## Tuning the density of Al6Co2RhRu3 (Cmmm) by biaxial strain in the (001) plane

Using PET-OMat-S in UPET 0.3.1, I searched for the biaxial strain in the (001) plane at which Al6Co2RhRu3 (Cmmm) has a density of 7.197 g/cm³, within 0.010 g/cm³. The answer has to come from runs at -0.8, 0, +0.8 and +1.6 %, as I cannot run at any other setting.

The first run, at 0 %, gives 7.332 g/cm³.

So far the value is too high. Since stretching a crystal usually lowers its density, I moved to +0.8 %, which gives 7.263 g/cm³.

A straight line through the two latest runs points to about +1.57 %. The nearest available setting is +1.6 %, where I obtained 7.193 g/cm³.

The result meets the target of 7.197 g/cm³ within the tolerance, so the search ends after three runs.